**Finding a crystal with a chosen density of states near the Fermi level among crystals that contain tantalum**

We look for a crystal with a density of states near the Fermi level of 0.389 states/eV per atom, give or take 0.030 states/eV per atom, among 11 crystals that contain tantalum. Each candidate is calculated in turn with MS2 in VASP.

From earlier calculations, the mean nearest-neighbour distance of each candidate is already known. The values are listed below.

\begin{tabular}{lrr}
\hline
candidate & structure & mean nearest-neighbour distance (Å) \\
\hline
TaRuPb2O6 & P4/mmm & 2.12 \\
TaCo & WC type & 2.65 \\
HfTaWN3 & P3m1 & 2.18 \\
Ta2AlC & P6\_3/mmc & 2.34 \\
Ta2RuRe & Heusler & 2.73 \\
TaGe & rock salt & 2.59 \\
Ti2TaPdSi4 & Pmmm & 2.55 \\
TaMo & P4/nmm & 2.75 \\
Ta3Ga & Pm-3n & 2.64 \\
TaW2MoP4 & Amm2 & 2.46 \\
Ta2AlRu3 & P4/mmm & 2.66 \\
\hline
\end{tabular}

To choose among the candidates, we relied on a trend seen in earlier results for crystals that contain tantalum: a larger mean nearest-neighbour distance mostly comes with a higher density of states near the Fermi level. Our first candidate, TaRuPb2O6, gives a density of states near the Fermi level of 0.223 states/eV per atom. The result is below the target. We therefore pick HfTaWN3, whose mean nearest-neighbour distance is larger at 2.18 Å, and obtain 0.383 states/eV per atom. That matches the target of 0.389 states/eV per atom, and the search stops after two runs.